# Mean nearest-neighbour distance of Al2Ge2Te5 (P-3m1) as a function of pressure

At what pressure is the mean nearest-neighbour distance of Al2Ge2Te5 (P-3m1) equal to 2.8085 Å, within 0.0020 Å? rev-vdW-DF2 calculations in VASP 6.6.1 give the answer. Runs are possible only at the following settings: 0, 1, 2 and 4 GPa.

At 0 GPa the result is 2.8590 Å. 1 GPa comes next, because pressure usually brings the atoms closer together and the value so far is too high. It gives 2.8454 Å. A linear estimate from the last two runs puts the target near 3.7 GPa. The closest setting, 4 GPa, gives 2.8097 Å. That result is close enough to 2.8085 Å. The search stops after three runs.